## Finding the pressure that gives OsTcO6 (P4/mmm) the wanted lattice parameter c

This page tracks a search: what pressure brings the lattice parameter c of OsTcO6 (P4/mmm) to 3.7268 Å, to within 0.0040 Å? The calculations use PBEsol in SIESTA. We pick the answer from 0, 4, 8 and 16 GPa, because those are the only settings we can run.

Our first run uses 0 GPa and returns 3.7356 Å. The current value is too high. Physics tells us that pressure usually shortens the lattice parameters. On that basis we pick 8 GPa next and get 3.6969 Å.

The runs at 0 GPa and 8 GPa enclose the target, so we pick 4 GPa between them and obtain 3.7156 Å. We find no setting that hits 3.7268 Å. The results for 0 GPa and 4 GPa sit on either side of it, both outside the tolerance. Of the two, 0 GPa is closer, with 3.7356 Å. A straight line through both results crosses 3.7268 Å near 1.8 GPa.